The aim is the pressure at which BN (P6_3/mmc) has an effective electron mass of 0.410 mₑ, within 0.006 mₑ. Runs with LDA in Quantum ESPRESSO 7.5 are used to find it. Runs are available only at 0, 1.5, 3 and 4.5 GPa.

The search starts at 0 GPa, which gives 0.502 mₑ.

With the extreme setting, the first result was too high. The search therefore continued on the one remaining side with 3 GPa, which gave 0.407 mₑ.

The value is close enough to the target, so no further run is needed. The search took two runs.

The runs, interpolated, put exactly 0.410 mₑ at about 2.91 GPa.